Which of 10 crystals that contain cadmium has a minimum direct gap of 0.630 eV, within 0.040 eV? We calculate the minimum direct gap one candidate at a time with WC in Quantum ESPRESSO. The crystal structures used here had been relaxed beforehand with a different method, PBEsol.

The mean atomic mass is already known for every candidate and is listed in the table below.

| candidate | mean atomic mass (u) |
|---|---|
| Be2Cd3TeS4 (I-4m2) | 61.11 |
| Ta2Cd2O7 (Fd-3m) | 63.52 |
| MgCd2Te3 (P3m1) | 105.32 |
| Mg2Cd3TeS4 (I-4m2) | 64.17 |
| Ga2CdGeN4 (I-4) | 47.56 |
| Ga2CdO4 (R3m) | 45.12 |
| Cd4TeS3 (P-4m2) | 84.18 |
| Cd2HgSeS2 (I-4m2) | 94.75 |
| CdS (NiAs type) | 72.23 |
| Zn2Cd3TeS4 (I-4m2) | 72.38 |

The choice of candidates was guided by earlier results for crystals that contain cadmium, in which a higher mean atomic mass mostly came with a smaller minimum direct gap.

The first candidate is Ga2CdGeN4, whose minimum direct gap comes out as 0.835 eV. To bring the result down, we choose a crystal with a higher mean atomic mass, Be2Cd3TeS4 at 61.11 u, which gives 0.715 eV. From the last two results, a linear estimate suggests a mean atomic mass of about 70.71 u. Among the remaining crystals, CdS (72.23 u) lies nearest and gives 0.605 eV. The search thus ends with this crystal as the one that was sought.